At which share of Te replaced by S does the lattice parameter a of TiTe2 (R3m) come to 5.94 Å, within 0.04 Å? This is determined here with rVV10 calculations carried out in the unnamed plane-wave code. For this question, the available settings are 0, 33.3, 50, 83.3 and 100 %. Runs at any setting in between cannot be made.

The search begins at 33.3 %, where the result is 6.32 Å.

Because the result is too high and a single run cannot reveal the direction to take, a further calculation follows at 0 %. It gives 6.59 Å.

The last two runs define a straight line that crosses the target at about 80 %. Of the available settings, 83.3 % is closest, and it yields 5.94 Å.

This is within the tolerance, and the search ends here after three runs.

The following table gathers the runs described above and gives them in the order in which they were done.

\begin{tabular}{lr}
\hline
share replaced (\%) & a (Å) \\
\hline
33.3 & 6.32 \\
0 & 6.59 \\
83.3 & 5.94 \\
\hline
\end{tabular}